Among 11 crystals that contain arsenic, one with a band gap of 0.254 eV, within 0.040 eV, is sought. The band gap is obtained with r2SCAN in VASP 6.6.1, one candidate per run. The calculations use geometries relaxed earlier with r2SCAN+D3(BJ).

For each candidate, the mean atomic mass is available in advance:

| candidate | mean atomic mass (u) |
|---|---|
| TiZnAs2S8 (C2) | 43.30 |
| AlBAsN (P-6m2) | 31.68 |
| AlB3As4 (Pmm2) | 44.89 |
| WAsBr (Pm) | 112.89 |
| W4As4I3Br (Pm) | 124.64 |
| W4As4IBr3 (Pm) | 116.81 |
| SnAsBr (P3m1) | 91.18 |
| As2S3 (P2_1/c) | 49.20 |
| Al3B5As8 (P3m1) | 45.90 |
| In2BiAs (P4mm) | 128.39 |
| AlB4As2N3 (Cm) | 26.21 |

The candidates are crystals that contain arsenic. For such crystals that contain arsenic, earlier results link a higher mean atomic mass with a smaller band gap in most cases. The choice relies on this link.

For the first candidate, Al3B5As8, the band gap comes out as 0.000 eV. The value falls short of the target, so the search moves to a lower mean atomic mass. AlBAsN, at 31.68 u, gives 0.845 eV. Joining the two most recent results by a straight line indicates a mean atomic mass of about 41.63 u. Among those left, TiZnAs2S8 (43.30 u) lies nearest and gives 0.590 eV. The result is too high, so the next candidate has a higher mean atomic mass: AlB3As4, at 44.89 u. It gives 0.241 eV. This crystal meets the target, which ends the search.